Which of 12 crystals of space group Cmm2 has a formation energy of −0.557 eV/atom, within 0.100 eV/atom? To find out, we calculate the formation energy with PBEsol in Quantum ESPRESSO for one candidate after another. We already have the volume per atom of every candidate from earlier calculations. These values are:

| candidate | volume per atom (Å³) |
|---|---|
| RhWMo2O8 | 10.9 |
| Hf2TiSiO8 | 10.7 |
| TiNbV2O8 | 10.4 |
| Mg2ZnCdSe2S2 | 23.9 |
| VCu3Se2S2 | 19.7 |
| TaW2Mo | 16.0 |
| MnFe7B4 | 8.6 |
| Zr2SiGeO8 | 10.6 |
| CdHg3Te2S2 | 29.7 |
| IrW2MoO8 | 11.0 |
| ZnCd3Se2S2 | 24.9 |
| SiGeSn2O8 | 10.3 |

We rely on a trend seen in earlier results for crystals of space group Cmm2. Those with a larger volume per atom mostly have a higher formation energy.

The first candidate is Mg2ZnCdSe2S2, whose formation energy comes out at −0.974 eV/atom. Since the value falls short of the target, ZnCd3Se2S2 was taken next because of its larger volume per atom of 24.9 Å³. The result is −0.615 eV/atom. That matches the target of −0.557 eV/atom, so this crystal is the one sought.